For 14 point defects in crystals that contain germanium, the substitution energy is calculated successively with HSE06 in the unnamed code until one is found with a value of 0.93 eV, within 0.10 eV.

The table below lists the change in volume per atom of every candidate, taken from earlier calculations.

<table>
<tr><th>candidate</th><th>crystal structure</th><th>defect</th><th>change in volume (%)</th></tr>
<tr><td>BaMgAgGe2</td><td>I-4m2</td><td>In-doped, cell of 45 atoms</td><td>1.133</td></tr>
<tr><td>Zr5Ge3</td><td>P6_3/mcm</td><td>Si-doped, cell of 32 atoms</td><td>−0.253</td></tr>
<tr><td>CuAgHgGeTe4</td><td>I-4</td><td>In-doped, cell of 32 atoms</td><td>1.207</td></tr>
<tr><td>GeSe2</td><td>I-42d</td><td>Si-doped, cell of 48 atoms</td><td>−0.429</td></tr>
<tr><td>Ti4Co7Ge6</td><td>Im-3m</td><td>Al-doped, cell of 34 atoms</td><td>−0.014</td></tr>
<tr><td>NiPdGe</td><td>P4/nmm</td><td>Si-doped, cell of 24 atoms</td><td>−0.866</td></tr>
<tr><td>Si4GeC2</td><td>R3m</td><td>As-doped, cell of 42 atoms</td><td>0.198</td></tr>
<tr><td>GeNi2O4</td><td>spinel</td><td>Pb-doped, cell of 28 atoms</td><td>4.325</td></tr>
<tr><td>Ti10Si3Ge3</td><td>P-62m</td><td>Ga-doped, cell of 32 atoms</td><td>0.582</td></tr>
<tr><td>CdCu2GeS4</td><td>Pmn2_1</td><td>Br-doped, cell of 32 atoms</td><td>2.401</td></tr>
<tr><td>Ge</td><td>P4_32_12</td><td>Co-doped, cell of 48 atoms</td><td>−0.864</td></tr>
<tr><td>HfCo4Ge6</td><td>I-42m</td><td>Sb-doped, cell of 33 atoms</td><td>1.634</td></tr>
<tr><td>CdGeAs2</td><td>I-42d</td><td>Zn-doped, cell of 40 atoms</td><td>−1.019</td></tr>
<tr><td>SrNi2Ge</td><td>P6_3/mmc</td><td>Cu-doped, cell of 32 atoms</td><td>0.677</td></tr>
</table>

Prior results for point defects in crystals that contain germanium suggest that the substitution energy is mostly higher where the change in volume per atom is larger, and the search makes use of this relation.

For Al-doped Ti4Co7Ge6, the first candidate, the substitution energy is found to be −0.23 eV.

The value lies below the target. The next candidate is therefore In-doped CuAgHgGeTe4, with a larger change in volume per atom of 1.207 %, and its calculation yields −0.47 eV.

Against the expectation from the rule of thumb, In-doped CuAgHgGeTe4 gives a value further from the target. The change in volume per atom is therefore not the sole factor, and the search proceeds. As the result is too low, Br-doped CdCu2GeS4 is chosen next, its change in volume per atom of 2.401 % being larger. It produces 1.17 eV.

The last two results, taken along a straight line, suggest a change in volume per atom near 2.226 %. Among those not yet calculated, Sb-doped HfCo4Ge6 comes closest at 1.634 %. Its result is 0.90 eV.

This crystal thus satisfies the condition of the search, which ends here.